The aim is to identify one of 14 crystals of three elements with a minimum direct gap of 1.3 eV, accurate to 0.1 eV, and PBEsol calculations in the unnamed plane-wave code are carried out candidate by candidate.

As a starting point, the volume per atom of every candidate is available from earlier calculations, and these values are given in the following table.

| candidate | volume per atom (Å³) |
|---|---|
| TaAlO4 (Pnc2) | 10.10 |
| HfTiO4 (P2_12_12_1) | 11.77 |
| MgCd5S6 (Cm) | 24.32 |
| MgCd3S4 (I-42m) | 24.13 |
| Ca5SeS4 (C2/m) | 22.91 |
| BaSrO4 (Cmmm) | 14.92 |
| Zn3CdS4 (P-43m) | 20.49 |
| SrZrO2 (R3m) | 18.70 |
| HfSnS4 (P2_1/m) | 20.30 |
| HfTiO4 (P2_1/c) | 11.37 |
| Zn3Te2S (P3m1) | 24.92 |
| BaSr3O4 (Pm-3m) | 17.89 |
| Al2Ga3P5 (Imm2) | 20.26 |
| AlInS2 (C2/c) | 23.28 |

Since earlier results for crystals of three elements show that those with a larger volume per atom mostly have a smaller minimum direct gap, the volume per atom of each candidate offered a guide to where its minimum direct gap would lie.

Al2Ga3P5 is taken as the first candidate and yields 1.5 eV. The value lies above the target, which points to a candidate whose volume per atom is larger. For Zn3CdS4, with 20.49 Å³, the result is 1.7 eV. With Zn3CdS4 the search moves away from the target, which indicates that the volume per atom alone does not decide the outcome. As the result exceeds the target, the search turns to a crystal with a larger volume per atom, namely Ca5SeS4 (22.91 Å³), and obtains 2.5 eV. The value for Ca5SeS4 departs from the target rather than approaching it, a reminder that the volume per atom is not the only factor involved. Because the last value is too high, MgCd5S6 is chosen next for its larger volume per atom of 24.32 Å³, yielding 1.3 eV. This crystal is therefore the one that was sought, and the search ended there.